The goal is a volume per atom of 10.989 Å³ for Ti2NbWO8 (Immm), with a tolerance of 0.008 Å³. We vary the strain along [100] under uniaxial stress and calculate each case with PBEsol in GPAW 26.7.0. The choice is restricted. Runs are possible at 0, +1.5, +3 and +4.5 %, and not at values in between.

A first calculation at 0 % gives 10.882 Å³. Here the result is too low. Since stretching a crystal usually gives it more volume, we can tell where to look rather than guess. The next run uses +1.5 %, and it yields 10.939 Å³. From the last two points, a straight line predicts the target at roughly +2.8 %. At +3 %, the nearest available setting, we get 10.992 Å³. The run at +3 % gives 10.992 Å³, which is close enough to 10.989 Å³. The search ends after three runs.